Setting share of W replaced by Ta so that HfWN2 (P-6) has the wanted volume per atom

Target: a volume per atom of 11.82 Å³ for HfWN2 (P-6), with a tolerance of 0.05 Å³. The setting to vary is the share of W replaced by Ta, and the calculations use SevenNet-0 in SevenNet. Only the settings 0, 33.3, 66.7 and 100 % are available, so the search is limited to these values.

First setting: 100 %. Result: 12.09 Å³. The value from the first run, made at the extreme setting, is too high. With only one direction left, we take 66.7 % next. The result is 11.94 Å³. A straight line through the last two runs reaches the target at about 40 %. The nearest available setting is 33.3 %, which gives 11.68 Å³. No setting meets the tolerance. The target 11.82 Å³ falls between 33.3 % and 66.7 %, two neighbouring settings, and the closer of the two is 66.7 % at 11.94 Å³. Interpolating linearly between them gives about 51 %.